Finding the pressure at which ZnFeCoSi (F-43m) reaches a target volume per atom

At which pressure does the volume per atom of ZnFeCoSi (F-43m) reach 11.991 Å³, within 0.040 Å³? Calculations with BLYP in VASP answer this. Runs can only be done at 0, 3, 6 and 9 GPa. Nothing in between is available.

At 0 GPa, the first calculation yields 12.799 Å³. We know that pressure lowers the volume per atom. With the value so far too high, the next setting to try is 3 GPa. It gives 12.496 Å³. From a linear estimate through the last two points, the target lies near 8.0 GPa. The closest available setting, 9 GPa, yields 11.979 Å³. The target of 11.991 Å³ is met within the tolerance, and the search finishes after three runs.